The share of Zn replaced by Mg needed for a target lattice parameter c in Zn3Al2Si3N8 (Pm)

We want the share of Zn replaced by Mg at which Zn3Al2Si3N8 (Pm) has a lattice parameter c of 9.922 Å, to within 0.001 Å. To find it we run LDA in CP2K at several settings. The setup allows runs at 0, 33.3, 66.7 and 100 % and at nothing in between.

A first calculation at 0 % yields 9.936 Å. Because the first run already used an extreme setting and its value was too high, the search can only move in one direction. We tried 66.7 % next, which gives 9.922 Å. The result lies within the tolerance, and we stop the search at this point.